Among 10 crystals that contain yttrium, I looked for one with a longitudinal speed of sound of 4.816 km/s within 0.200 km/s, calculating the longitudinal speed of sound with PET-MAD-S 1.6 in UPET for one candidate at a time. The mean nearest-neighbour distance of every candidate is known from earlier calculations and is given in the following table.

| candidate | structure | mean nearest-neighbour distance (Å) |
|---|---|---|
| YAlN2 | R-3m | 2.204 |
| Ba4Y2ScInSe10 | Cm | 2.829 |
| Y2In3N5 | Immm | 2.345 |
| YSc4AlN6 | P2/m | 2.206 |
| Y6ScInN8 | C2/m | 2.388 |
| YAlN2 | P4/mmm | 2.288 |
| ThY3N4 | Pm-3m | 2.489 |
| Y2ScInN4 | C2/m | 2.331 |
| Y2ScInN4 | Pmmm | 2.350 |
| YSc4AlN6 | C2/m | 2.195 |

I chose candidates using a trend seen in earlier results for crystals that contain yttrium: those with a larger mean nearest-neighbour distance mostly have a lower longitudinal speed of sound.

I started the search with Y2ScInN4 (Pmmm), whose longitudinal speed of sound came out as 7.334 km/s. This is too high, so I turned to a crystal with a larger mean nearest-neighbour distance: Ba4Y2ScInSe10, whose mean nearest-neighbour distance is 2.829 Å. It gave 3.482 km/s. This is too low, so I turned to a crystal with a smaller mean nearest-neighbour distance: ThY3N4, whose mean nearest-neighbour distance is 2.489 Å. It gave 6.200 km/s. The search did not yield a crystal with the target value of 4.816 km/s. From the trend in my results and the rule I followed, the mean nearest-neighbour distance of such a crystal should lie between 2.489 Å and 2.829 Å, but no candidate that I have not yet computed falls there. The closest was Ba4Y2ScInSe10, with 3.482 km/s.